Which of the 13 crystals of three elements has an elastic constant C12 of 29.37 GPa, give or take 7.00 GPa? I checked one candidate at a time with PBE calculations in VASP. I have listed the mean nearest-neighbour distance for every candidate below, as known from earlier calculations.

```
candidate,mean nearest-neighbour distance (Å)
PtMoSi (half-Heusler),2.5640
GaIn3P4 (P-43m),2.4767
NaCuAs (P6_3/mmc),2.6350
Sn4Se3S (Pm-3m),3.0065
Cs2CdF4 (I4/mmm),2.4791
HfNiO3 (R-3),2.0474
ZrCoAs (half-Heusler),2.5284
PbZrO3 (cubic perovskite),2.2671
MgHgSe2 (P3m1),2.6356
CsKF2 (P4/mmm),2.9116
GaInN2 (R-3m),2.2170
Cs2BrCl (P4/mmm),3.7036
TiGeO4 (F-43m),1.7606
```

Among crystals of three elements, a larger mean nearest-neighbour distance has mostly gone with a lower elastic constant C12 in earlier results. That steered which candidate I picked next.

I started with GaInN2, which gave 178.39 GPa.

To bring the value down, I chose Sn4Se3S, with a larger mean nearest-neighbour distance of 3.0065 Å, and it gave 14.89 GPa.

Going by a straight line through the last two results, a mean nearest-neighbour distance of about 2.9366 Å should hit the target. That made CsKF2, with 2.9116 Å, the next choice, and it gave 19.62 GPa.

With the result too low, MgHgSe2 came next because of its smaller mean nearest-neighbour distance (2.6356 Å). It gave 37.26 GPa.

The search has come to an end without a match. Going by the results so far and the rule that guided the search, the crystal we want should have a mean nearest-neighbour distance between 2.6356 Å and 2.9116 Å, but none of the untried candidates falls in that range. The closest I got was MgHgSe2, at 37.26 GPa.